# Tuning the minimum direct gap of Mo2Se3S (single layer) by strain along the line at right angles to a shortest lattice vector under uniaxial stress

For Mo2Se3S (single layer), the strain along the line at right angles to a shortest lattice vector under uniaxial stress is sought that gives a minimum direct gap of 1.62 eV, with a tolerance of 0.01 eV. All runs use PBEsol in VASP 6.6.1. Only the settings -1, 0, +1 and +2 % are available for the calculations.

Starting at 0 %, the calculation yields 1.60 eV. With the result below the target and only one point available, a probe at +1 % follows and yields 1.57 eV. Drawing a straight line through the two latest results puts the target near −0.7 %, so the next run is at −1 %. It gives 1.62 eV. The result agrees with the target of 1.62 eV to within the tolerance, so the search is complete after three runs.